# A wanted band gap for MgF2 (rutile): finding the right biaxial strain in the (001) plane

At which biaxial strain in the (001) plane does the band gap of MgF2 (rutile) come to 7.748 eV, within 0.010 eV? This is found out here by a series of calculations with r2SCAN, carried out in Quantum ESPRESSO. A different method, PBE, had been used to relax the crystal structures before these calculations were made. Calculations can be run only at the following settings: -2, -1, 0, +1 and +2 %.

First, the calculation is run at 0 %, giving 7.795 eV. So far the value is too high. One run is not enough to show which way to go, so the calculation is repeated at +1 %, giving 7.722 eV. No available setting gives a result within the tolerance. The target, 7.748 eV, falls between the results of 0 % and +1 %, which are adjacent settings. Of these, +1 % comes closest, with 7.722 eV. If a straight line is drawn between the two results, it meets the target at roughly +0.6 %.